Identification of a crystal with the required Drude plasma energy among crystals with the rock-salt structure

Sought is the crystal among 12 crystals with the rock-salt structure with a Drude plasma energy of 5.71 eV, within 0.10 eV. The Drude plasma energy is calculated one candidate at a time with PBE in FLEUR. All structures had been relaxed with PBEsol before the values were calculated. From previous calculations, the Fermi velocity is available for each candidate. These values are given below.

| candidate | mean Fermi velocity (×10⁵ m/s) |
|---|---|
| YSe | 8.531 |
| HfN | 11.046 |
| NiH | 4.264 |
| NbC | 8.163 |
| YS | 8.976 |
| NiI | 6.155 |
| TiSi | 3.494 |
| ZrN | 10.304 |
| ScS | 7.430 |
| TaC | 9.660 |
| TiN | 7.225 |
| LaS | 7.127 |

Earlier results for crystals with the rock-salt structure show that those with a higher Fermi velocity mostly have a higher Drude plasma energy. This is used to guide the choice of candidates.

1. For TiSi, the first candidate, the Drude plasma energy comes out as 2.38 eV.
2. Too low. A higher Fermi velocity is chosen next, that of ScS (7.430 ×10⁵ m/s), which yields 6.77 eV.
3. A straight line through the last two points meets the target at a Fermi velocity of about 6.480 ×10⁵ m/s. The nearest remaining crystal is NiI (6.155 ×10⁵ m/s), which gives 6.16 eV.
4. The result is too high. NiH, whose Fermi velocity is lower at 4.264 ×10⁵ m/s, follows and gives 5.77 eV.

The search among the crystals ends here, since this one fulfils the condition.